It is to be determined at which biaxial strain in the (100) plane a volume per atom of 13.6 Å³ ± 0.1 Å³ is obtained for PbTiO3 (P4mm). PBE calculations are run in VASP 6.6.1 for this. Runs may be carried out at -2.4, -1.2, 0, +1.2 and +2.4 %, and at no other settings.

The first run is made at 0 %, and 14.1 Å³ is obtained. It is known that stretching a crystal usually gives it more volume. With the current value too high, the search was therefore moved to -1.2 %, which gave 13.8 Å³. From a straight line through the last two results, the target is expected near -2.0 %. The run is made at -2.4 % and gives 13.6 Å³. Since the tolerance is satisfied, the search stops at this point, after three runs.

The runs are summarised below in the order in which they were made.

```
strain (%)  volume per atom (Å³)
0                           14.1
-1.2                        13.8
-2.4                        13.6
```